Calculations with r2SCAN in VASP are used to find the volume per atom at which NbAs (rock salt) has a pressure of -0.3 GPa, to within 0.1 GPa. Calculations are available for 17.451, 17.547, 17.814, 18.178, 18.275, 18.353, 18.405 and 18.542 Å³ only.

The search is started at 18.542 Å³, which gives -2.9 GPa. The result is too low, and a smaller volume means a higher pressure. The next setting is therefore 18.353 Å³, for which -1.5 GPa is obtained.

Linear estimation from the last two results gives about 18.191 Å³. At 18.178 Å³, the nearest setting available, 0.0 GPa is obtained. Since the target is bracketed by the runs at 18.178 Å³ and 18.353 Å³, the next run is made at 18.275 Å³, between the two. It yields -0.3 GPa. The target is thus met within the tolerance after four runs.